Target: a Fermi velocity of 13.478 ×10⁵ m/s within 0.400 ×10⁵ m/s, among 11 crystals of two elements. Each candidate is calculated in turn with PBEsol in GPAW 26.7.0. Earlier calculations provide the mean nearest-neighbour distance of every candidate, listed below.

| candidate | mean nearest-neighbour distance (Å) |
|---|---|
| V2Ga (I4/mmm) | 2.56 |
| AlHg (WC type) | 2.92 |
| CoNi2 (P-3m1) | 2.45 |
| NbCu (R-3m) | 2.72 |
| AlFe (CsCl type) | 2.47 |
| Sr2N (R-3m) | 2.58 |
| WP (WC type) | 2.45 |
| AlIn (R-3m) | 3.05 |
| InGe (CsCl type) | 3.04 |
| InSi (rock salt) | 2.77 |
| CoRu2 (CdI2 type) | 2.56 |

The choice is guided by earlier results for crystals of two elements: where the mean nearest-neighbour distance is larger, the Fermi velocity is mostly higher as well. The search starts with AlFe, whose Fermi velocity comes out as 3.207 ×10⁵ m/s. Since the value is too low, the search moves to a larger mean nearest-neighbour distance: InGe (3.04 Å), giving 12.429 ×10⁵ m/s. Too low. Next is AlIn, whose mean nearest-neighbour distance is larger at 3.05 Å, giving 13.509 ×10⁵ m/s. This crystal meets the target 13.478 ×10⁵ m/s within the tolerance and ends the search after three runs.